Picking one of the crystals of two elements by its volume per atom

There are 11 crystals of two elements to choose from. The target is a volume per atom of 26.7 Å³, with a tolerance of 0.6 Å³. The candidates are calculated one after another with PBE in the unnamed code. The mean atomic mass is already known for every candidate. It is listed in the table below.

```
candidate           mean atomic mass (u)
KRu2 (CdI2 type)                   80.41
ZnAu (P2_13)                      131.18
GeSe3 (Cu3Au type)                 77.39
MoS2 (Cmmm)                        53.36
Zr3C2 (P4/mmm)                     59.54
Si2F3 (P6/mmm)                     22.63
Li2O (P6/mmm)                       9.96
Be3P (R-3c)                        14.50
Mg4Au (Cmmm)                       58.84
LiH2 (R-3m)                         2.99
PdB6 (Pm-3)                        24.47
```

We use a trend to guide the search. For crystals of two elements, earlier results link a higher mean atomic mass to a larger volume per atom in most cases.

The first candidate is Zr3C2. Its volume per atom comes out as 20.7 Å³. The result falls short of the target. The next crystal needs a higher mean atomic mass. KRu2 fits this with 80.41 u. Its result is 26.3 Å³. The result lies within the tolerance. This crystal is the answer, found after two runs.